Which of 10 crystals that contain lead has a volume per atom of 42.5 Å³ within 0.6 Å³? Volume per atom is calculated one candidate at a time with r2SCAN+D3(BJ) in GPAW 26.7.0.

The candidates with their known mean atomic mass:

```
candidate	structure	mean atomic mass (u)
PbI2	P3m1	153.67
PbBr4	P-43m	105.36
ZrPbBr6	P312	97.23
TiPbBr6	P312	91.81
CsPbI2Br	P4/mmm	134.76
CsPbIF2	P4/mmm	101.00
PbS	CsCl type	119.63
SnPbBr6	P312	100.67
SnPbI6	R3	135.91
PbTe	zinc blende	167.40
```

In earlier results for crystals that contain lead, mean atomic masses and volumes per atom mostly rise together: a higher mean atomic mass usually means a larger volume per atom. This guides the choice. For SnPbBr6, the first candidate, volume per atom is 35.9 Å³. Since the target is undershot, the next candidate is PbS, whose mean atomic mass is higher at 119.63 u, and it returns 23.5 Å³. The result for PbS runs against the rule of thumb, showing that more than mean atomic mass matters. The search continues. Since the result falls short, the next pick has a higher mean atomic mass: PbTe at 167.40 u, yielding 47.4 Å³. A straight line through the last two results puts the target at a mean atomic mass of about 157.61 u. Nearest among those left is PbI2 (153.67 u), giving 43.0 Å³. Close enough to 42.5 Å³, so this is the crystal sought.